This search goes through 11 films that contain gallium to find an ionisation energy of 5.172 eV within 0.030 eV. The calculations use PBEsol in VASP 6.6.1, one candidate at a time. We list the mean nearest-neighbour distance of the candidates in the table below. The values are taken from earlier calculations.

```
candidate	crystal structure	film	mean nearest-neighbour distance (Å)
AlGaPN(11-20)	P3m1	3.5 Å	1.919
GaInSb2(11-20)	P3m1	8.9 Å	2.682
GaSb(11-20)	wurtzite	6.5 Å	2.635
Al4GaSb5(11-20)	R3m	4.4 Å	2.619
Al2GaIn2P5(010)	Cm	6.0 Å	2.376
Ga2SbP(10-10)	–	8 Å, P at the surface	2.418
Ga3InAs2P2(010)	Cm	6.0 Å	2.388
AlGaInSb3(11-20)	P3m1	4.4 Å	2.652
GaAgTeSe(11-20)	P3m1	5.8 Å	2.508
Ga2In3As5(11-20)	R3m	4.2 Å	2.482
GaInBiSb(11-20)	R3m	4.5 Å	2.697
```

Earlier results for films that contain gallium show that those with a larger mean nearest-neighbour distance mostly have a lower ionisation energy. This guides the choice among the candidates. The first calculation, for GaSb(11-20), gives 4.948 eV. The value lies below the target. The next choice is Ga2In3As5(11-20), with a smaller mean nearest-neighbour distance of 2.482 Å. It gives 5.184 eV. This crystal meets the target within the tolerance. The search is complete.